### Screening films that contain calcium for a chosen surface energy

This section searches 14 films that contain calcium for a surface energy of 2.445 J/m², within 0.050 J/m². Each candidate is calculated in turn with MACE-MPA-0 in MACE 0.3.16. For each candidate, the mean nearest-neighbour distance is already known from previous calculations. The table collects these values.

| candidate | crystal structure | film | mean nearest-neighbour distance (Å) |
|---|---|---|---|
| SrCaTi2O6(100) | I-42m | 5.4 Å | 1.9639 |
| CaHfSi2(010) | Amm2 | 8.0 Å | 2.6359 |
| SrCaSn(010) | Pnma | 5.1 Å | 3.2235 |
| SrCa2BiP(110) | P4/mmm | 12.3 Å | 2.9103 |
| CaAg(001) | Cmcm | 11.7 Å | 3.0291 |
| CaLiN(010) | Pnma | 7.3 Å | 2.0670 |
| CaB6(110) | Pm-3m | 11.7 Å | 1.8602 |
| CaRuO3(100) | Pnma | 5.5 Å | 2.0061 |
| CaZrCu2Sn2(11-20) | R3m | 9.0 Å | 2.6976 |
| CaFe2P2(101) | I4/mmm | 3.6 Å | 2.3681 |
| CaAlCuSb2(11-20) | P3m1 | 8.8 Å | 2.7197 |
| SrCaO2(11-20) | P-6m2 | 5.1 Å | 2.2673 |
| CaTi2O5(010) | Pmmn | 11.8 Å | 1.8907 |
| CaAlInO4(11-20) | R3m | 6.8 Å | 1.9725 |

For films that contain calcium, earlier results link mean nearest-neighbour distance and surface energy. A higher value of one mostly comes with a lower value of the other. The choice of candidates follows this. The search starts with SrCa2BiP(110). The result is 0.418 J/m². The result is too low. So the search turns to a smaller mean nearest-neighbour distance. The choice is CaB6(110), at 1.8602 Å. Its result is 2.465 J/m². The target of 2.445 J/m² is reached within the tolerance. This crystal is the answer, found after two runs.